Search over 13 films with (10-10) faces for a surface energy of 2.33 J/m² within 0.08 J/m². Method: PET-OMat-S in UPET, one candidate per run. Mean nearest-neighbour distance for each candidate, from earlier calculations:

| candidate | crystal structure | film | mean nearest-neighbour distance (Å) |
|---|---|---|---|
| Ti3CN2(10-10) | P-3m1 | 7.8 Å | 1.991 |
| Al2Cu(10-10) | P-3m1 | 14.7 Å | 2.509 |
| ScMn2(10-10) | P6_3/mmc | 4.2 Å | 2.482 |
| SiC(10-10) | NiAs type | 12.4 Å | 2.006 |
| InNi3(10-10) | P6_3/mmc | 13.7 Å | 2.511 |
| Ni3Mo2P(10-10) | P6_3/mmc | 4.1 Å | 2.328 |
| TiMoN2(10-10) | P-3m1 | 7.4 Å | 2.088 |
| Nb6C5N(10-10) | P-31m | 13.8 Å | 2.178 |
| HfAlNi(10-10) | P-62m | 5.9 Å | 2.512 |
| ZnS(10-10) | P6_3mc | 6.7 Å | 2.260 |
| Fe2Co3Ge(10-10) | P-3m1 | 6.9 Å | 2.371 |
| IrSn(10-10) | NiAs type | 6.9 Å | 2.639 |
| Ti4Al2CN(10-10) | P-3m1 | 7.8 Å | 2.229 |

Among films with (10-10) faces, a larger mean nearest-neighbour distance has mostly gone with a lower surface energy in earlier results, and the choice follows this.

First: HfAlNi(10-10), giving 2.08 J/m². The result is too low. ScMn2(10-10), with the smaller mean nearest-neighbour distance of 2.482 Å, follows and gives 1.72 J/m². The result for ScMn2(10-10) moved away from the target, against the rule of thumb, so mean nearest-neighbour distance is not all that counts. The search continues. To bring the value up, the search moves to a smaller mean nearest-neighbour distance. With 2.328 Å, Ni3Mo2P(10-10) is chosen, and it gives 2.35 J/m². So this crystal is the one sought.